For ZrTiO4 (Pmma), we vary the thickness of a film with (100) faces and calculate the mean nearest-neighbour distance with r2SCAN in the unnamed code until it meets 1.925 Å, within 0.002 Å. Only the settings 3.9, 5.8, 7.8 and 9.7 Å are available for runs.

The search begins at 5.8 Å, with a result of 1.918 Å. The first result falls short of the target, but one point does not fix the direction. A run at 7.8 Å gives 1.924 Å. This value falls within the tolerance, and the search concludes.